This search looked for a crystal among 13 crystals of space group P4/mmm with a mean nearest-neighbour distance of 2.028 Å, within 0.040 Å. The mean nearest-neighbour distance was computed one candidate at a time, with PBE in VASP.

The table below gives the mean atomic mass of every candidate, which was known before the search.

| candidate | mean atomic mass (u) |
|---|---|
| MgCuSbBr | 72.38 |
| ZrHfAsC | 89.16 |
| LuSc2AlO6 | 38.79 |
| Sn2Pb2SeS3 | 103.37 |
| BaHf2PbO6 | 79.75 |
| InAuSe | 130.25 |
| NaSrGa6 | 66.12 |
| Mg2TiMnO6 | 24.74 |
| MnPtO2 | 70.50 |
| Cs2AlAgI6 | 116.21 |
| TiAl2Cu | 41.34 |
| VCdSO2 | 45.48 |
| CsSnBrCl2 | 80.48 |

For crystals of space group P4/mmm, earlier results had shown that a higher mean atomic mass mostly went with a larger mean nearest-neighbour distance. The next candidate was chosen with this in mind.

I started with ZrHfAsC, which gave 2.553 Å.

Since the result was above the target, I moved to a lower mean atomic mass and took VCdSO2 (45.48 u). This gave 2.161 Å.

The last two results, joined by a straight line, pointed to a mean atomic mass of about 30.66 u. The next candidate was therefore Mg2TiMnO6, with 24.74 u, and it gave 2.006 Å.

This crystal was therefore the one sought, found after three runs.